### Setting the thickness of a film with (110) faces to reach a target electron affinity in CdTe (zinc blende)

This section finds the thickness of a film with (110) faces that gives CdTe (zinc blende) an electron affinity of 3.1 eV, within 0.1 eV. All runs used HSE06@PBE as implemented in GPAW. The crystal structures had been relaxed beforehand with PBEsol. Only 4.6, 6.9, 9.2 and 11.4 Å are available as settings for the runs.

The run at 9.2 Å gives 3.5 eV. The value is too high, and one run does not show which way to go. A run at 11.4 Å gives 3.6 eV.

Since the result moved away from the target, we tried 4.6 Å instead. It gives 3.1 eV. The search ends at 4.6 Å, which gives 3.1 eV. This took three runs.